This entry searches 11 crystals that contain antimony for a longitudinal speed of sound of 3.128 km/s. A deviation of 0.100 km/s is accepted. Each candidate is calculated in turn with SevenNet-0 in SevenNet 0.13.0.

The table below lists one value per candidate. That value is the mean nearest-neighbour distance, taken from earlier calculations.

| candidate | mean nearest-neighbour distance (Å) |
|---|---|
| Al3SbAs2 (I-4m2) | 2.5197 |
| Sc2GaSbTe5Se (Pm) | 2.8094 |
| Al6SbAs4P (Cm) | 2.4509 |
| Ga5InSb3As3 (Cm) | 2.5627 |
| GaSbO4 (P3_121) | 1.8633 |
| Ni2BiSb (P-6m2) | 2.5793 |
| AlGaInSb3 (Cm) | 2.7250 |
| ScBiSb2Te3Se3 (Pm) | 2.8267 |
| GaInSb2 (F-43m) | 2.7620 |
| K2TaSbO6 (Fm-3m) | 2.1750 |
| GaFe2Sb (P2_1) | 2.4734 |

This search draws on earlier results for crystals that contain antimony. In those, the longitudinal speed of sound was mostly lower when the mean nearest-neighbour distance was larger. The next candidate is chosen accordingly. The calculation for Sc2GaSbTe5Se comes first. Its longitudinal speed of sound is 1.843 km/s. The target is higher. Hence Ga5InSb3As3 is tried, whose mean nearest-neighbour distance is smaller at 2.5627 Å. Its value is 3.615 km/s. The last two results, joined by a straight line, suggest a mean nearest-neighbour distance of about 2.6305 Å. Among those left, Ni2BiSb (2.5793 Å) is closest, and it gives 3.745 km/s. The calculation for Ni2BiSb did not bring the target closer. Clearly the mean nearest-neighbour distance does not decide alone. The search continues. With the value too high, the next candidate is AlGaInSb3, with a larger mean nearest-neighbour distance (2.7250 Å). It yields 3.465 km/s. The value is too high. The search moves to a larger mean nearest-neighbour distance. For GaInSb2, with 2.7620 Å, the result is 3.157 km/s. This crystal meets the target of 3.128 km/s. The search ends here.